The task is to find which of 12 crystals that contain mercury has an effective hole mass of 0.307 mₑ, within 0.010 mₑ. The effective hole mass is calculated for one candidate at a time with LDA in Quantum ESPRESSO. For each candidate, the band gap from earlier calculations is given in the following table.

| candidate | band gap (eV) |
|---|---|
| AlGaHgS4 (I-4) | 1.744 |
| AlInHgSe4 (I-4) | 0.808 |
| MgZnHgTe3 (P3m1) | 0.397 |
| Mg2CdHg2Te5 (I-4m2) | 0.465 |
| Mg2CdHg2S5 (I-4m2) | 0.780 |
| BeHgS2 (R3m) | 0.758 |
| Zn2HgS3 (P3m1) | 0.596 |
| Mg2CdHg2Se5 (I-4m2) | 0.311 |
| MgHgO2 (R-3m) | 1.758 |
| Cu2HgSiS4 (I-42m) | 0.519 |
| MgHgS2 (R3m) | 0.621 |
| CaZnHgTe3 (P3m1) | 0.365 |

The selection relies on a trend seen in earlier results for crystals that contain mercury: a larger band gap mostly accompanies a larger effective hole mass.

The search begins with MgZnHgTe3, which gives 0.106 mₑ. Since the value falls short of the target, the search moves to a larger band gap and takes Mg2CdHg2S5 (0.780 eV). Its result is 0.318 mₑ. The last two results, taken on a straight line, reach the target at a band gap of approximately 0.760 eV. The candidate closest to this value is BeHgS2 (0.758 eV), for which the result is 0.313 mₑ. This meets the target within the tolerance, and the crystal sought is thus identified.